## Which crystal fits? A target in-plane Young's modulus among single layers

The task is to find a crystal among 10 single layers whose in-plane Young's modulus is 65 N/m. A deviation of 3 N/m is allowed. We calculate one candidate after another with r2SCAN+rVV10 in VASP 6.6.1. We start from known values. The table shows the mean nearest-neighbour distance of each candidate, taken from earlier calculations.

```json
[
  {"candidate": "MoTe2", "mean nearest-neighbour distance (Å)": 2.723},
  {"candidate": "NbS2", "mean nearest-neighbour distance (Å)": 2.475},
  {"candidate": "ReSeS", "mean nearest-neighbour distance (Å)": 2.436},
  {"candidate": "WTe2", "mean nearest-neighbour distance (Å)": 2.720},
  {"candidate": "TaTe2", "mean nearest-neighbour distance (Å)": 2.801},
  {"candidate": "MoSe2", "mean nearest-neighbour distance (Å)": 2.530},
  {"candidate": "CdBr2", "mean nearest-neighbour distance (Å)": 2.788},
  {"candidate": "NbTe2", "mean nearest-neighbour distance (Å)": 2.812},
  {"candidate": "CdI2", "mean nearest-neighbour distance (Å)": 3.001},
  {"candidate": "MoSeS", "mean nearest-neighbour distance (Å)": 2.448}
]
```

Earlier data on single layers help here. In these, the in-plane Young's modulus is mostly lower where the mean nearest-neighbour distance is larger. This tells us which candidate to try.

NbS2 is calculated first. Its in-plane Young's modulus is 92 N/m.

We are above the target. Next is WTe2, with a larger mean nearest-neighbour distance of 2.720 Å. Its result is 95 N/m.

With WTe2, the result moved in the wrong direction. The rule of thumb failed here. Other factors besides the mean nearest-neighbour distance must matter. The search goes on. We are above the target. Next is NbTe2, with a larger mean nearest-neighbour distance of 2.812 Å. Its result is 64 N/m.

The result is close enough to the target. This crystal is the answer.